**Exercise: adjusting the share of Hf replaced by Zr to set the lattice parameter a of HfSnSe2S2 (single layer)**

For HfSnSe2S2 (single layer), which share of Hf replaced by Zr gives a lattice parameter a of 3.7397 Å, to within 0.0010 Å? Calculations with PET-MAD-S 1.6, run in UPET 0.3.1, will tell us. Calculations can only be run at the following settings: 0, 25, 50, 75 and 100 %.

The first calculation is made at 75 % and gives 3.7512 Å. This is too high. With only one run it is not clear which way to go, so a second run is made at 50 %. It gives 3.7459 Å.

A straight line through the last two runs reaches the target at about 21 %. The nearest available setting is 25 %, which gives 3.7403 Å. The target of 3.7397 Å is met within the tolerance, and the search ends here.